# Choice of strain along [001] under uniaxial stress for a target minimum direct gap of La3Al3N2O6 (Cm)

The aim is to find the strain along [001] under uniaxial stress at which the minimum direct gap of La3Al3N2O6 (Cm) reaches 2.75 eV, within 0.01 eV. Calculations with revPBE in SIESTA are used. The calculations use structures relaxed with PBEsol. Results can be obtained for -2.4, -1.2, 0, +1.2 and +2.4 %, but not for intermediate or other settings.

We start at 0 % and obtain 2.70 eV. This is too low, and one run does not show which way to go. A second run at -1.2 % gives 2.73 eV. The last two runs, joined by a straight line, point to about -2.0 %. The nearest setting, -2.4 %, gives 2.75 eV. This satisfies the target within tolerance, and the search ends.